## Search for the biaxial strain in the (001) plane that yields a target volume per atom in Ba3Ge2B6O16 (P-1)

The biaxial strain in the (001) plane required for the volume per atom of Ba3Ge2B6O16 (P-1) to reach 12.206 Å³, within a tolerance of 0.030 Å³, is located by a series of PBEsol runs in Quantum ESPRESSO 7.5. The accessible settings were limited to -2, -1, 0, +1 and +2 %, and no intermediate values were considered.

At 0 %, a value of 11.854 Å³ is obtained. +2 % was tried next, because the value so far was too low and stretching a crystal usually gives it more volume. It gave 12.208 Å³. The tolerance is therefore satisfied, and the search was completed after two runs. Interpolation between the runs places a value of exactly 12.206 Å³ at about +1.99 %.